A search is made among 11 crystals that contain zirconium for a mean nearest-neighbour distance of 2.0629 Å, within 0.0200 Å. One candidate at a time is calculated, with rev-vdW-DF2 in VASP. Each candidate's mean atomic mass is known from the start. The values are as follows.

| candidate | mean atomic mass (u) |
|---|---|
| ZrHfTaS6 (Cm) | 71 |
| ZrVSe3S (P3m1) | 69 |
| Zr2HfVO8 (P3m1) | 45 |
| ZrTi2Se3S3 (P3m1) | 58 |
| ZrTi2SnS8 (P2) | 47 |
| Zr2HfVSe8 (P3m1) | 87 |
| ZrMoN2 (P-3m1) | 54 |
| ZrI2 (Pmn2_1) | 115 |
| ZrNbSn2Se4S4 (P3m1) | 72 |
| Zr3N (P6_322) | 72 |
| ZrSi4Ge4C (R3m) | 51 |

Previous results for crystals that contain zirconium indicate that a higher mean atomic mass mostly comes with a larger mean nearest-neighbour distance. Candidates were chosen with this in mind.

1. First candidate: ZrHfTaS6. Result: 2.5023 Å.
2. The value lies above the target. A lower mean atomic mass is therefore sought, and Zr2HfVO8, at 45 u, gives 2.0749 Å.

The target of 2.0629 Å is met by this crystal. The search is complete after two runs.